Among 10 crystals that contain lead, I looked for one with a band gap of 3.99 eV, within 0.10 eV, calculating one at a time with HSEsol in VASP 6.6.1. For the geometries, I used structures relaxed with PBE.

For guidance I had the mean atomic mass of all candidates already, as in this table.

```
candidate           structure  mean atomic mass (u)
ZnPbS2                   R-3m                  84.2
PbTiO3       cubic perovskite                  60.6
Hg2Pb3Se2S3               R3m                 127.7
Cs4PbTeC                  R3m                 125.5
MgPbSe2                I4/mcm                  97.4
SnPb4SeS4                I4mm                 115.5
ScPb2SbO6               Fm-3m                  67.7
TaPb2BiO6               Fm-3m                  90.0
Pb5Te4Se               I4/mmm                 162.5
BaTiSnPbO6               Aem2                  60.7
```

The guide here was a trend from earlier results for crystals that contain lead, in which a higher mean atomic mass mostly comes with a smaller band gap.

First up was MgPbSe2, with a result of 0.38 eV.

That is too low, so the next candidate needed a lower mean atomic mass: BaTiSnPbO6, with 60.7 u. It gave 4.05 eV.

That puts it within the tolerance, so I stopped the search with this crystal.